# The maximum zone-centre phonon frequency without LO shift of ScNi (CsCl type) as a function of biaxial strain in the (001) plane

The question here concerns ScNi (CsCl type): for what biaxial strain in the (001) plane is its maximum zone-centre phonon frequency without LO shift equal to 212.5 cm⁻¹, within 1.0 cm⁻¹? I address it with PBEsol, as implemented in VASP. The available data are limited to the settings -3, -1.5, 0, +1.5 and +3 %.

At 0 %, the starting point, the result is 200.3 cm⁻¹. As the value is too low and its dependence on the setting is not yet known, I made a second run at +3 %. It gives 190.3 cm⁻¹. The straight line through the previous two results meets the target near -3.7 %. I chose -3 % as the closest setting and obtained 212.3 cm⁻¹. That is close enough to 212.5 cm⁻¹, and the search is complete.